This search looked for a crystal among 10 crystals that contain aluminium with a formation energy of -1.1926 eV/atom, within 0.1000 eV/atom. The formation energy was computed one candidate at a time, with r2SCAN in VASP 6.6.1.

The table below lists the mean nearest-neighbour distance of each candidate, taken from earlier calculations.

| candidate | mean nearest-neighbour distance (Å) |
|---|---|
| AlIr (CsCl type) | 2.59 |
| Ba2AlOsS6 (Fm-3m) | 2.57 |
| Al5BO (C2) | 1.97 |
| AlCuIr (Imma) | 2.46 |
| Y2ScAlO6 (P-6m2) | 2.01 |
| ScAlCu2O4 (C2/m) | 1.88 |
| MgAl3InCdS8 (R3m) | 2.45 |
| Al8In2Sb4AsP5 (Cm) | 2.46 |
| Sc2AlRuO6 (R-3) | 1.95 |
| NbAl10W (R-3) | 2.71 |

Since earlier results for crystals that contain aluminium mostly paired a larger mean nearest-neighbour distance with a higher formation energy, this was used to decide which candidate to try.

1. I started with Y2ScAlO6, which gave -3.7295 eV/atom.
2. To bring the value up, a candidate with a larger mean nearest-neighbour distance was needed. The choice was NbAl10W, at 2.71 Å, and its result was -0.2304 eV/atom.
3. A linear estimate from the last two results placed the target at a mean nearest-neighbour distance of about 2.52 Å. The nearest candidate left was Ba2AlOsS6 (2.57 Å), which gave -1.1477 eV/atom.

This was the crystal that was being looked for, so the search ended.